The search covers 15 crystals of space group Cmcm. The goal is a Young's modulus of 64.84 GPa, within 8.00 GPa. One by one, candidates get a PET-OMat-S calculation in UPET.

Past calculations have worked out the mean nearest-neighbour distance for each of these crystals. The table below collects them.

| candidate | mean nearest-neighbour distance (Å) |
|---|---|
| ScHf3N | 2.375 |
| FeNi6Pt | 2.499 |
| Ta3GeN | 2.268 |
| Si3C | 1.939 |
| ZrV2C | 2.280 |
| Zr3BiN | 2.443 |
| K2AgBi | 3.243 |
| MgCdCuO3 | 2.028 |
| K4Sb3 | 3.313 |
| K4Bi3 | 3.434 |
| Li2Al | 2.699 |
| Zr3VN | 2.382 |
| NaMgVO4 | 1.852 |
| Ni2AuSn | 2.622 |
| K4As3 | 3.026 |

Earlier results give a useful hint, at least for crystals of space group Cmcm. The mean nearest-neighbour distances and Young's moduli mostly move in opposite directions. So a candidate with a larger mean nearest-neighbour distance likely has a lower Young's modulus.

The search begins with ScHf3N. The calculation gives 162.98 GPa.

The result is above the target. We turn to a crystal with a larger mean nearest-neighbour distance: K4As3, at 3.026 Å. Its result is 25.52 GPa.

A linear estimate puts the ideal mean nearest-neighbour distance at about 2.840 Å. Among those left, Li2Al is nearest with 2.699 Å. It gives 60.90 GPa.

This crystal is the one that was sought, and the search stops.